## A crystal with a given lattice parameter a among crystals of space group P-4m2 that contain antimony

Search over 12 crystals of space group P-4m2 that contain antimony for a lattice parameter a of 4.41 Å within 0.02 Å. Method: PBE+D4 in CP2K, one candidate per run. Each candidate's mean atomic mass is known beforehand and given below.

```
candidate  mean atomic mass (u)
InBSb2                     92.3
Ga2SbP                     73.0
Ga4BiSb3                  106.6
In4BiSb3                  129.2
GaInSb2                   107.0
B2SbAs                     54.6
In4SbAsP2                  89.7
In2SbAs                   106.6
Ga2SbAs                    84.0
Al4BiSb3                   85.3
Al2SbAs                    62.7
Al2SbP                     51.7
```

Guide: for crystals of space group P-4m2 that contain antimony, earlier results show a larger lattice parameter a mostly where the mean atomic mass is higher. B2SbAs comes first and yields 3.54 Å. Too low. Next is In4BiSb3, whose mean atomic mass is higher (129.2 u). Result: 4.71 Å. The last two results, joined by a straight line, point to a mean atomic mass near 110.1 u. GaInSb2, at 107.0 u, comes nearest and gives 4.48 Å. Too high. Next is Ga4BiSb3, whose mean atomic mass is lower (106.6 u). Result: 4.41 Å. This crystal is therefore the answer, found after four runs.